It is to be found which of 11 crystals of space group Pnma reaches a maximum zone-centre phonon frequency without LO shift of 370 cm⁻¹ to within 10 cm⁻¹. For this, PET-MAD-S 1.6 calculations in UPET 0.3.1 are run on one candidate at a time.

Below, the candidates are listed together with their volume per atom, known from earlier calculations.

<table>
<tr><th>candidate</th><th>volume per atom (Å³)</th></tr>
<tr><td>HfPtSi</td><td>16.0</td></tr>
<tr><td>SnAs2S4</td><td>23.9</td></tr>
<tr><td>KTlTe</td><td>37.9</td></tr>
<tr><td>SnS</td><td>25.3</td></tr>
<tr><td>ZrPtSi</td><td>16.4</td></tr>
<tr><td>HfTaSi</td><td>17.4</td></tr>
<tr><td>LaSeBr</td><td>28.0</td></tr>
<tr><td>AgSbS</td><td>27.0</td></tr>
<tr><td>TiPtSi</td><td>14.8</td></tr>
<tr><td>CuPSe</td><td>19.4</td></tr>
<tr><td>WSbO5</td><td>16.6</td></tr>
</table>

The selection is guided by a trend seen in earlier results for crystals of space group Pnma: where the volume per atom is larger, the maximum zone-centre phonon frequency without LO shift is mostly lower.

A first calculation was made for LaSeBr, giving 169 cm⁻¹.

Since the result was too low, CuPSe was chosen next for its smaller volume per atom of 19.4 Å³. A value of 415 cm⁻¹ was obtained.

Since the result was too high, SnAs2S4 was chosen next for its larger volume per atom of 23.9 Å³. A value of 373 cm⁻¹ was obtained.

The target of 370 cm⁻¹ is met by this crystal, so the search is ended here.